**Adjusting strain along [010] under uniaxial stress to reach a target minimum direct gap in TiO2 (Pbcn)**

We want the strain along [010] under uniaxial stress at which TiO2 (Pbcn) has a minimum direct gap of 2.556 eV, with a tolerance of 0.007 eV. Each run is an LDA calculation in Quantum ESPRESSO. Before these calculations, the structures had been relaxed with PBE, which is a different method. The available settings are -3, -2, -1 and 0 %. Values between them cannot be run.

Run 1 is at -3 % and gives 2.448 eV. The result of the first run, made at the edge of the range of settings, was below the target. This leaves settings on one side only. Of these, -1 % is run next, with the result 2.553 eV. This is within the tolerance, so the search ends.